Looking for the shear strain between [001] and [010] that puts the mean nearest-neighbour distance of YScInN3 (Cm) at 2.287 Å to within 0.001 Å, using r2SCAN calculations in VASP. The available settings are limited to 0, +1.5, +3 and +4.5 %, and the answer must be sought among these.

We started at 0 % and got 2.291 Å.
Since the first run already used an extreme setting and its value was too high, the search can only move one way. +1.5 % is next and gives 2.287 Å.
That is within the tolerance, so the search stops here after two runs.